This section finds the pressure that gives Al2SbP (P3m1) a lattice parameter a of 4.078 Å. The tolerance is 0.002 Å. PBEsol calculations in VASP are used. The choice of setting is limited to 0, 0.5, 1 and 2 GPa.

At 0 GPa, the first run gives 4.095 Å. The value so far is too high. Since pressure usually shortens the lattice parameters, the next setting is 1 GPa. It gives 4.074 Å. The results at 0 GPa and 1 GPa bracket the target. We run at 0.5 GPa and get 4.084 Å. 0.5 GPa and 1 GPa are neighbours, and the target of 4.078 Å falls between their results. Neither is within the tolerance. No setting meets the target. The nearest result is 4.074 Å, from 1 GPa. Linear interpolation puts the target at about 0.80 GPa.